The task is set for ZrS3 (P2_1/m). At which biaxial strain in the (001) plane does its minimum direct gap come to 1.98 eV, within 0.01 eV? Calculations with HSE06@PBE in GPAW are used to answer this. Relaxation of the structures was done beforehand, with r2SCAN+D3(BJ). No settings other than -2, -1, 0, +1 and +2 % can be used for the runs.

The search is started at -1 %. The result is 2.13 eV.

This is too high. From one run, the direction is not known. So a second run is made at -2 %. It gives 1.98 eV. The result is close enough to 1.98 eV, and the search is complete.